Searching among crystals that contain oxygen for a given volume per atom

Among 10 crystals that contain oxygen, the search is for a crystal with a volume per atom of 10.6 Å³, within 0.2 Å³, and the candidates are taken one by one and calculated with PBEsol using Quantum ESPRESSO. The mean atomic mass of each candidate is already known and is listed in the table below.

\begin{tabular}{lr}
\hline
candidate & mean atomic mass (u) \\
\hline
LaYAl2O6 (R32) & 37.8 \\
Ta2Sn2Pb4O13 (Imm2) & 77.9 \\
Hf2NbWO8 (Pm) & 63.5 \\
Hf2TiGeO8 (P2) & 50.5 \\
NbSO (Cmmm) & 47.0 \\
TiSnPb2O6 (I4mm) & 67.7 \\
NbV3O8 (Cmmm) & 31.1 \\
Cs6CuAuO2 (P-6m2) & 109.0 \\
SnPb3O8 (Immm) & 72.4 \\
BaPbSO6 (F-43m) & 52.5 \\
\hline
\end{tabular}

Previous results for crystals that contain oxygen suggest a common trend: where the mean atomic mass is higher, the volume per atom is mostly larger as well, and the search draws on this.

The search begins with SnPb3O8, whose volume per atom comes out as 13.6 Å³. The result is too high, so a candidate with a lower mean atomic mass is needed, and Hf2NbWO8, at 63.5 u, gives 12.0 Å³. Drawing a straight line through the two most recent results places the target near a mean atomic mass of 55.7 u, so BaPbSO6, the closest of those left at 52.5 u, is calculated next and yields 15.2 Å³. The result for BaPbSO6 moved away from the target, contrary to the rule of thumb, which shows that the mean atomic mass is not all that counts. The search nevertheless continues. Because the value exceeds the target, LaYAl2O6 is tried next, since its mean atomic mass of 37.8 u is lower. It returns 10.5 Å³. With this result, the crystal in question is identified as the one that was sought, after four runs in total.